Mean nearest-neighbour distance of Ru (fcc) as a function of thickness of a film with (110) faces

We want the thickness of a film with (110) faces that brings the mean nearest-neighbour distance of Ru (fcc) to 2.483 Å. A deviation of up to 0.006 Å is accepted. The runs use PBEsol, in the unnamed code. The available settings are 4, 8, 12 and 16 Å. No others can be run.

Run one, at 16 Å, returns 2.601 Å. The first setting was the outermost one available. Its value was too high. So the remaining choices all lie on one side. We try 12 Å next and obtain 2.582 Å. Closer, but not there yet. Going further, to 8 Å, gives 2.540 Å. We have not gone far enough. The next run is at 4 Å, a step further on. It returns 2.487 Å. The target is met, so the search finishes.

The following table gathers the runs just described. The order is that in which they were made.

| thickness (Å) | mean nearest-neighbour distance (Å) |
|---|---|
| 16 | 2.601 |
| 12 | 2.582 |
| 8 | 2.540 |
| 4 | 2.487 |